Selecting a crystal with a target mean nearest-neighbour distance from crystals that contain indium

This section seeks, among 10 crystals that contain indium, a crystal whose mean nearest-neighbour distance equals 2.08 Å to within 0.03 Å, with each candidate calculated in turn using PBEsol as implemented in the unnamed code. Each candidate's mean atomic mass is available beforehand and is given in the following table.

| candidate | structure | mean atomic mass (u) |
|---|---|---|
| BaIn2 | P4/nmm | 122 |
| LaLuIn2O6 | R32 | 64 |
| GaIn2Sb2P | I-4m2 | 96 |
| AlIn3P3N | P3m1 | 60 |
| AlGaIn3N5 | Cm | 51 |
| In2S3 | I4_1md | 65 |
| Ba2InOsO6 | Fm-3m | 68 |
| InCuO2 | P3m1 | 53 |
| In4SbAs2P | Cmmm | 95 |
| ZrInAgTe3 | P2_1/m | 116 |

Among crystals that contain indium, a higher mean atomic mass has mostly gone together with a larger mean nearest-neighbour distance in earlier results, which provides a guide for the search.

The first candidate is AlGaIn3N5, and its mean nearest-neighbour distance is calculated to be 1.99 Å. This falls short of the target, and the search therefore turns to a crystal with a higher mean atomic mass, namely AlIn3P3N (60 u). Its result is 2.34 Å. A straight line through the last two results puts the target at a mean atomic mass of about 53 u. Among the remaining candidates, InCuO2 comes nearest, with 53 u, and it gives 2.06 Å. It follows that this is the crystal being looked for, found after three runs.